### Selecting from crystals of space group Imm2 by minimum optical phonon frequency

Among 12 crystals of space group Imm2, we look for a minimum optical phonon frequency of 38.71 cm⁻¹, allowing a tolerance of 3.00 cm⁻¹. The minimum optical phonon frequency is computed with PET-OMat-S in UPET, one candidate at a time.

The bulk modulus of each candidate is known from earlier calculations and is listed in the following table.

| candidate | bulk modulus (GPa) |
|---|---|
| HfWN2 | 301.0 |
| Ta2Nb2VC5 | 291.0 |
| MgZn4Te4Se | 42.3 |
| Ti2TaAl8W | 122.0 |
| AlGa2In2P5 | 69.7 |
| AlGa2Sb3 | 47.3 |
| Ga2In3As2N3 | 88.1 |
| Ga7As2P3N2 | 83.6 |
| ZrWN2 | 291.1 |
| Al5Cu3Ir | 110.0 |
| Al3Sb2As | 53.6 |
| Al2InAs2N | 80.6 |

Earlier results for crystals of space group Imm2 show that those with a higher bulk modulus mostly have a higher minimum optical phonon frequency. This tendency guides the choice among the candidates. The search begins with AlGa2In2P5. Its minimum optical phonon frequency is 56.88 cm⁻¹. The result lies above the target. Moving to a lower bulk modulus, we calculate MgZn4Te4Se (bulk modulus 42.3 GPa) and find 37.25 cm⁻¹. MgZn4Te4Se meets the target with 37.25 cm⁻¹, after two runs.